The task is to find the share of Ge replaced by Sn that brings the lattice parameter a of GeSb (NiAs type) to 4.066 Å, within 0.010 Å. Each run is a calculation with PBE in VASP 6.6.1. The allowed settings are 0, 25, 50, 75 and 100 %, and no others.

We begin at 50 %. The result is 4.132 Å. That is too high. A single point does not show the trend. A run at 100 % gives 4.273 Å. From the last two points, a straight line predicts the target at roughly 27 %. We choose 25 %, which is closest. The result is 4.073 Å. The result agrees with the target 4.066 Å within the tolerance. We stop after three runs.

The next table summarizes the runs described so far. They are listed in the order in which they were carried out.

```
share replaced (%)	a (Å)
50	4.132
100	4.273
25	4.073
```